# Share of Zn replaced by Hg and the lattice parameter c of Zn2TeS (P3m1)

At which share of Zn replaced by Hg does the lattice parameter c of Zn2TeS (P3m1) reach 6.7521 Å, within 0.0300 Å? Calculations with PBEsol in GPAW 26.7.0 answer this. Only the settings 0, 25, 50, 75 and 100 % are available for runs.

At 75 %, the first run yields 7.0642 Å.

This is too high. One run does not show which way to go. So a second run is made at 25 %. It gives 6.7700 Å.

This is close enough to the target of 6.7521 Å. The search stops here.